### TiSiO4 (Pmmm): finding the biaxial strain in the (001) plane that gives a chosen volume per atom

This section determines the biaxial strain in the (001) plane at which TiSiO4 (Pmmm) attains a volume per atom of 9.139 Å³, with a tolerance of 0.020 Å³. All runs use PET-OMat-S in UPET. Runs are possible at -3, -2, -1 and 0 % and at no other setting.

The first run, at 0 %, gives 9.444 Å³. The value so far is too high. It is known that stretching a crystal usually gives it more volume. The next setting is therefore −1 %, on the side this points to. It gives 9.287 Å³. By a linear estimate, the target lies at about −1.9 %. The closest setting we can use is −2 %, which gives 9.129 Å³. The tolerance is satisfied. The search therefore ends.

The runs discussed so far are summarised in the table below, in the sequence in which they were performed.

```
strain (%)	volume per atom (Å³)
0	9.444
-1	9.287
-2	9.129
```